Task: determine the pressure for which the band gap of BaAlGeH (P3m1) equals 0.545 eV to within 0.005 eV, using PBEsol calculations in CP2K. The runs are restricted to 0, 2, 4 and 8 GPa, and no other settings are available.

We start at 0 GPa and obtain 0.640 eV. The first run, at the outermost setting, gave a value that is too high. With that, the search can only move in one direction. Next comes 4 GPa, with a result of 0.606 eV. Not far enough yet. Going on to 8 GPa gives 0.548 eV. This is within the tolerance of the target, so the search ends here.